Strain along [010] under uniaxial stress as a control of the uniaxial stress in Cd3HgTe4 (Pm)

The aim is the strain along [010] under uniaxial stress that brings the uniaxial stress of Cd3HgTe4 (Pm) to -0.698 GPa within 0.100 GPa. The calculations use optB88-vdW in CP2K. Calculations are available only at -3, -1.5, +1.5 and +3 %.

Starting at +1.5 %, we obtain 0.416 GPa. The value so far is too high. Since more stretching needs more tensile stress, the next run used -1.5 %, which gave -0.473 GPa.

Since the last step approached the target without reaching it, we go further, to -3 %, and obtain -0.984 GPa. Neither -3 % nor -1.5 % reaches -0.698 GPa within the tolerance, although the two neighbouring settings bracket it. A linear fit through both results gives about -2.2 %. The best available setting is -1.5 %, with -0.473 GPa.